## Finding the pressure that gives ZnPt (P4/mmm) a chosen maximum zone-centre phonon frequency without LO shift

The aim is to find the pressure that gives ZnPt (P4/mmm) a maximum zone-centre phonon frequency without LO shift of 213.1 cm⁻¹, to within 1.0 cm⁻¹. Runs with PBEsol in VASP settle the question. Runs are available only at the following settings: 0, 2.5, 5 and 7.5 GPa.

Starting at 0 GPa, the calculation gives 205.8 cm⁻¹.
A first run at the edge of the range gave too low a value. There is nothing further out to try, so the search moves inward to 2.5 GPa, which yields 212.6 cm⁻¹.
The result lies within the tolerance, and the search is finished.